**Finding the pressure that gives MgSiO3 (R-3) a target Young's modulus**

We look for the pressure at which MgSiO3 (R-3) has a Young's modulus of 362.31 GPa, within 3.00 GPa, and run PBEsol calculations in VASP 6.6.1 to find it. A run is possible at 0, 3, 6, 9 and 12 GPa, and at no setting in between or beyond.

The first run, at 0 GPa, gives 312.51 GPa. The search opens at the extreme setting, and the result falls short of the target. Settings on one side are all that is left, and the next run, at 3 GPa, yields 326.77 GPa. We keep the direction and extend the step to 9 GPa, which returns 352.27 GPa. A straight line through the two latest runs hits the target at roughly 11.4 GPa. At 12 GPa, the nearest available setting, the result is 364.19 GPa. With this result inside the tolerance, the search is complete.